The question is which share of Si replaced by Sn gives Si2GeN4 (Pm) a maximum zone-centre vibration frequency of 967.5 cm⁻¹, with a tolerance of 5.0 cm⁻¹. Runs with SevenNet-l3i5+D3(BJ) in SevenNet 0.13.0 settle it. The setting must come from the list 25, 50, 75 and 100 %, as these are the only values at which a run is possible.

The search opens with a run at 100 %. It yields 805.8 cm⁻¹. The search begins at one end of the available settings. The result lies below the target, which points the search inward. The run with 50 % follows and gives 956.3 cm⁻¹. We continue in the same direction, since the last step does not go far enough, and run at 25 %. This gives 983.4 cm⁻¹. Both 25 % and 50 %, two adjacent settings, miss the tolerance, although their results enclose the target 967.5 cm⁻¹. The best available choice is 50 %, with 956.3 cm⁻¹. Linear interpolation between the two results gives about 40 % as the point where the target lies.

The table that follows records each of these runs, arranged in the order in which they took place.

| share replaced (%) | max. vibration at Γ (cm⁻¹) |
|---|---|
| 100 | 805.8 |
| 50 | 956.3 |
| 25 | 983.4 |